Using the unnamed code with PBE, we searched for the shear strain between [001] and [110] that brought the band gap of PbS (rock salt) to 0.346 eV, within a tolerance of 0.010 eV. Only the settings 0, +1.2, +2.4 and +3.6 % were available for the calculations.

We started at 0 % and obtained 0.492 eV. With the first result too high at an end of the available range, all remaining candidates lay on a single side. +1.2 % was tried next and gave 0.419 eV. A linear estimate from the last two runs placed the target near +2.4 %. The run at +2.4 %, the closest available setting, yielded 0.345 eV. This met the target of 0.346 eV within the tolerance, completing the search after three runs.